Here we look for the biaxial strain in the (001) plane at which the density of SnPb4Te3S2 (C2/m) equals 7.320 g/cm³, within 0.009 g/cm³, based on PET-OMat-S calculations in UPET. Runs are available only at the following settings: -1, -0.5, 0, +0.5 and +1 %.

A first run at +1 % yields 7.228 g/cm³.
So far the result is too low. It is known that stretching a crystal usually lowers its density, which points the search toward +0.5 %. That run gives 7.274 g/cm³.
A straight line through the last two runs reaches the target at about 0.00 %. The nearest available setting is 0 %, which gives 7.320 g/cm³.
That falls within the tolerance, which completes the search in three runs.